Screening crystals of two elements for a target value of mean nearest-neighbour distance

The task is to find one of 12 crystals of two elements whose mean nearest-neighbour distance is 1.631 Å, within 0.020 Å. The mean nearest-neighbour distance is obtained from calculations with Tersoff in LAMMPS, made for a single candidate at a time. The candidates are listed below together with their mean atomic mass, which is known already.

```
candidate,structure,mean atomic mass (u)
Si11Ge,C2,31.8
Si5Ge7,P3m1,54.1
SiGe,R3,50.4
ZnO,zinc blende,40.7
SiO2,P2_13,20.0
SiGe,P-6m2,50.4
Si5C3,Cm,22.1
SiGe,R3m,50.4
Si7C,R3,26.1
Si7C,Pm,26.1
Si9Ge,Imm2,32.5
Si15Ge,Amm2,30.9
```

In earlier results for crystals of two elements, the mean atomic mass and the mean nearest-neighbour distance have mostly risen together, so that a higher mean atomic mass points to a larger mean nearest-neighbour distance. This serves as a guide for the search.

1. Taking Si5C3 as the first candidate, we obtain a mean nearest-neighbour distance of 1.845 Å.
2. To bring the result down, a crystal with a lower mean atomic mass is chosen, namely SiO2 at 20.0 u, and it yields 1.638 Å.

With this value inside the tolerance, the crystal in question has been found.